### Locating a target volume per atom for V2InC (P6_3/mmc) by varying the strain along [1-100] under uniaxial stress

To find the strain along [1-100] under uniaxial stress that brings the volume per atom of V2InC (P6_3/mmc) to 13.365 Å³ within 0.020 Å³, a series of PBE calculations was run in CP2K 2026.2. Calculations are, however, available only at -1.5, 0, +1.5 and +3 %, so the answer must be drawn from these settings alone.

The calculation at 0 % returns 13.474 Å³.
Because stretching a crystal usually gives it more volume, a value that is too high indicates which side of the range to explore. The next run, at -1.5 %, yields 13.364 Å³.
This falls within the tolerance, and the search concludes after two runs.
An interpolation between the calculated points puts the exact value of 13.365 Å³ at roughly -1.49 %.